Target: an elastic constant C13 of 124.42 GPa, within 5.00 GPa. Candidates: 16 crystals of space group I4_1/amd. I calculate them one by one with PBEsol, in Quantum ESPRESSO. Each candidate's mean nearest-neighbour distance, taken from earlier calculations, is shown below.

| candidate | mean nearest-neighbour distance (Å) |
|---|---|
| HfO2 | 2.06 |
| YInN2 | 2.30 |
| ScPO4 | 1.65 |
| TiO2 | 1.93 |
| ZrCO4 | 1.52 |
| LiAlO2 | 1.90 |
| ZrTiO4 | 1.85 |
| HfSiO4 | 1.71 |
| YVSe4 | 2.35 |
| YAsO4 | 1.81 |
| SrSi2 | 2.60 |
| LiGaO2 | 1.97 |
| CaWO4 | 1.88 |
| ScAsO4 | 1.79 |
| CaSi2 | 2.55 |
| ScNO4 | 1.50 |

Among crystals of space group I4_1/amd, a larger mean nearest-neighbour distance has mostly gone with a lower elastic constant C13 in earlier results. This guides my choice. Starting with ZrTiO4: 136.68 GPa. Too high. Moving to a larger mean nearest-neighbour distance, the next choice is TiO2 (1.93 Å), which yields 149.46 GPa. TiO2 went the wrong way, contrary to the rule of thumb. The mean nearest-neighbour distance does not decide everything. The search goes on. We are above the target and go to a larger mean nearest-neighbour distance: the calculation for HfO2, with a mean nearest-neighbour distance of 2.06 Å, yields 143.76 GPa. The last two results, joined by a straight line, point to a mean nearest-neighbour distance of about 2.50 Å. I pick CaSi2, at 2.55 Å, and get 41.76 GPa. Below target. The next choice is YInN2, with a smaller mean nearest-neighbour distance of 2.30 Å, giving 125.78 GPa. This is the crystal I was looking for.